The question was at which biaxial strain in the (0001) plane the in-plane stress of SiSn3O8 (R-3) reached 5.35 GPa, within 0.50 GPa. I answered it with calculations using PBEsol in VASP 6.6.1. Only the settings -1, -0.5, +0.5 and +1 % were available for runs, so I could not check anything in between.

Starting at −1 %, I got −5.58 GPa. With the result too low, I used the fact that more stretching needs more tensile stress to pick the side of the next step. −0.5 % gave −2.72 GPa. The last two runs, joined by a straight line, pointed to about +0.91 %. The closest setting I could use was +1 %, and it gave 5.04 GPa. Since that was close enough to 5.35 GPa, no further runs were needed.